Using SIESTA 5.4.2 with BLYP, candidates from 14 films with (11-20) faces are calculated one by one until one has an electron affinity of 6.42 eV within 0.08 eV. Relaxation of the structures had been done with PBEsol ahead of these runs. From earlier calculations, each candidate has a known band gap:

| candidate | crystal structure | film | band gap (eV) |
|---|---|---|---|
| SnGeSiC(11-20) | R3m | 7.5 Å | 0.186 |
| YAlO3(11-20) | – | 8 Å, O at the surface | 4.168 |
| RhF3(11-20) | R-3c | 4.9 Å | 0.280 |
| GaAlAs2(11-20) | R3m | 12.0 Å | 1.149 |
| Al4C3(11-20) | R-3m | 5.0 Å | 0.315 |
| ScAlN2(11-20) | R-3m | 6.1 Å | 1.305 |
| ZnTe(11-20) | wurtzite | 4.3 Å | 3.159 |
| Y3Al3Se2O7(11-20) | – | 8 Å, Se at the surface | 2.647 |
| Ga3SbAsP(11-20) | P3m1 | 4.1 Å | 1.478 |
| ScInO3(11-20) | R3c | 10.8 Å | 2.150 |
| Y3Al3S2O7(11-20) | – | 8 Å, S at the surface | 3.104 |
| GaInAs2(11-20) | P3m1 | 6.2 Å | 0.887 |
| LuYO3(11-20) | P3m1 | 7.2 Å | 2.967 |
| MgCdSeS(11-20) | P3m1 | 6.3 Å | 2.621 |

For films with (11-20) faces, a larger band gap has mostly gone with a smaller electron affinity in earlier results. The choice is guided by that. A first calculation, for LuYO3(11-20), returns 1.03 eV. Since the result falls short of the target, RhF3(11-20) follows, with a smaller band gap of 0.280 eV, and yields 6.46 eV. The search ends here, after two runs: this crystal meets the target, 6.42 eV.